The biaxial strain in the (001) plane is varied until the minimum direct gap of Sr2MgWO6 (Fm-3m), calculated with HSE06@PBE in GPAW, lies within 0.008 eV of 4.608 eV. The crystal structures come from an earlier relaxation with r2SCAN. The choice is limited to 0, +1.2, +2.4 and +3.6 %, since runs are possible only there.

The first result, at 0 %, is 4.722 eV. At the first setting, which lies at one end of those available, the value is too high. It follows that the next candidate is +2.4 %. This run gives 4.607 eV. The target is reached at +2.4 %, where the value is 4.607 eV.